Search over strain along [0001] under uniaxial stress for a target uniaxial stress in Si4Ge5Sn (R3m)

Task: find the strain along [0001] under uniaxial stress at which the uniaxial stress of Si4Ge5Sn (R3m) reaches −2.3 GPa, within 0.2 GPa. Calculations use PBEsol in VASP 6.6.1. The search is confined to -1.6, -0.8, +0.8 and +1.6 %, since runs are possible at these settings only.

At −0.8 %, the first calculation yields −1.1 GPa. The result so far is too high, and more stretching needs more tensile stress. On that basis the search continues with −1.6 %, which returns −2.3 GPa. The search ends here, since the result is close enough to the target. Total: two runs.